**Finding a crystal with a set elastic constant C11 among crystals that contain indium**

We searched 12 crystals that contain indium for an elastic constant C11 of 145.71 GPa within 9.00 GPa, running MACE-MPA-0+D3(BJ) in MACE on one candidate at a time. The formation energy of each candidate was known from earlier calculations:

| candidate | formation energy (eV/atom) |
|---|---|
| AlInS3 (R32) | −0.8823 |
| GaInSe2 (P-3m1) | −0.5327 |
| Y2Al2InN5 (R3m) | −1.0654 |
| Zn2GaIn3O8 (R-3m) | −1.7693 |
| LaScIn2O6 (P-3m1) | −2.6449 |
| Sc3Al2Ga2InO12 (R3) | −2.9326 |
| InSe (P-6m2) | −0.5046 |
| ScInO3 (R3c) | −2.7594 |
| In5Sb2As3 (R3m) | −0.1035 |
| Al2GaIn3N6 (P3m1) | −0.5481 |
| In2SeS (R3m) | −0.5456 |
| In2SeS (P-3m1) | −0.5501 |

For crystals that contain indium, a higher formation energy had mostly come with a lower elastic constant C11 in earlier results, so the search followed that trend.

The elastic constant C11 of ScInO3, the first candidate, was 283.46 GPa. The value exceeded the target, so we moved to a higher formation energy and took Y2Al2InN5 (−1.0654 eV/atom), which gave 302.39 GPa. Against the rule, the result for Y2Al2InN5 was further from the target. Factors other than the formation energy played a part, and the search went on. Since the result was too high, we chose In5Sb2As3, with a higher formation energy of −0.1035 eV/atom. It gave 79.64 GPa. The linear estimate pointed to a formation energy of about −0.3888 eV/atom. Among the remaining candidates, InSe was nearest with −0.5046 eV/atom, and it gave 65.65 GPa. The step to InSe led away from the target, against expectation, so the formation energy did not tell the whole story. The search continued. To bring the value up, we picked AlInS3, with a lower formation energy of −0.8823 eV/atom, and obtained 142.87 GPa. It met the target of 145.71 GPa, so no further crystals were examined.